**A target formation energy among crystals of space group C2/m**

Which of these 13 crystals of space group C2/m has a formation energy of -0.49 eV/atom, within 0.10 eV/atom? We find out by calculating one candidate after another with PBEsol in VASP.

Known mean nearest-neighbour distances of the candidates, from earlier calculations:

| candidate | mean nearest-neighbour distance (Å) |
|---|---|
| HgPb4Te5 | 3.13 |
| Ti5Al3N8 | 2.04 |
| Al6Si | 2.78 |
| WAs2 | 2.54 |
| Zr3CN2 | 2.28 |
| Fe5Pt2 | 2.53 |
| Hf2NbGeO8 | 2.11 |
| LiAsSe2 | 2.49 |
| V3IrO8 | 1.90 |
| Hf8C3N3 | 2.22 |
| Li2CO3 | 1.55 |
| CaH2CClO3 | 1.41 |
| Zr3Nb2O10 | 2.15 |

For crystals of space group C2/m, earlier results point one way: a larger mean nearest-neighbour distance mostly comes with a higher formation energy. The choice of candidate follows this. The first run, for V3IrO8, gives -2.07 eV/atom. Too low. So next a crystal with a larger mean nearest-neighbour distance: WAs2, whose mean nearest-neighbour distance is 2.54 Å. It gives -0.12 eV/atom. The last two results, on a straight line, point to a mean nearest-neighbour distance of about 2.42 Å. LiAsSe2 is closest with 2.49 Å and gives -0.55 eV/atom. This is the crystal that was sought, with a value matching -0.49 eV/atom.